## Picking a crystal by its effective electron mass from among crystals that contain selenium

Among 9 crystals that contain selenium, I looked for an effective electron mass of 0.60 mₑ to within 0.01 mₑ, calculating one candidate at a time with r2SCAN in the unnamed code. All structures were first relaxed with r2SCAN+D3(BJ), and the calculations start from those. I started from earlier calculations, which provide the minimum direct gap of every candidate, as listed below.

| candidate | minimum direct gap (eV) |
|---|---|
| HfSnSe2S2 (P3m1) | 1.64 |
| ZrSnSe2S2 (P3m1) | 1.57 |
| Sn3SeS5 (R3) | 1.70 |
| AlGa2In3Se3S3 (Cm) | 1.28 |
| AlGa2Tl3Se3S3 (Cm) | 0.56 |
| In2SeS (P6_3mc) | 1.06 |
| GeSn2Se5S (Cm) | 0.79 |
| Hf3SeS5 (R3) | 1.79 |
| In8TeSe6S (Cm) | 0.83 |

Earlier results for crystals that contain selenium show that those with a larger minimum direct gap mostly have a larger effective electron mass, and I used this to guide my choice.

The search opens with In2SeS, whose effective electron mass turns out to be 0.15 mₑ. The result is below the target, so I picked Hf3SeS5, whose minimum direct gap is larger at 1.79 eV. It gives 0.60 mₑ. That meets the target of 0.60 mₑ, so this crystal is the one.